Using G0W0@PBE in VASP 6.6.1, we went through 12 crystals of four elements one candidate at a time, looking for one with a minimum direct gap of 4.548 eV, within 0.100 eV. All structures were taken from an earlier relaxation with PBEsol.

We start from the mean atomic mass, known in advance for all candidates:

```
candidate   structure  mean atomic mass (u)
CuCSN          P6_3mc                    30
CsInP2S6         Imm2                    50
KNaH2O2            Pm                    16
Na2ScInO4       P-3m1                    34
Sc2GaInO6       P-3m1                    37
CsCdN3O6           R3                    35
AlGa5As2P4         Cm                    54
HfSi2GeO8        Cmm2                    36
MgGaSe2I         P2/m                    76
HfSi2SnO8        Immm                    40
LaBi2ClO4      P4/mmm                    82
Al4SbAs2P         I-4                    51
```

Earlier work on crystals of four elements shows that their mean atomic mass and minimum direct gap mostly move in opposite directions: a higher mean atomic mass tends to mean a smaller minimum direct gap. This informs our choice.

The search starts with MgGaSe2I, which gives 1.520 eV.

Since the value is too low, the next candidate should have a lower mean atomic mass. We chose CsCdN3O6, with 35 u, and found 5.109 eV.

The last two results, joined by a straight line, suggest a mean atomic mass of about 41 u. Among the remaining crystals, HfSi2SnO8 with 40 u is closest. Its result is 4.520 eV.

This meets the target of 4.548 eV within the tolerance, so the search ends with this crystal.